Search over pressure for a chosen density of Mg2Ge (antifluorite)

At which pressure does the density of Mg2Ge (antifluorite) come to 3.21 g/cm³, within 0.05 g/cm³? Calculations with PBEsol in the unnamed code answer this. The data set covers -2, -1, 0, 2.1, 4.5, 9, 15, 22.5 and 30 GPa and no intermediate settings.

First, at 4.5 GPa: 3.36 g/cm³. So far the result is too high, and pressure raises the density. This points to -1 GPa as the next setting. It gives 3.06 g/cm³. Drawing a straight line through the last two results puts the target near 1.8 GPa. The closest setting on offer, 2.1 GPa, gives 3.24 g/cm³. This is within the tolerance, so the search ends here.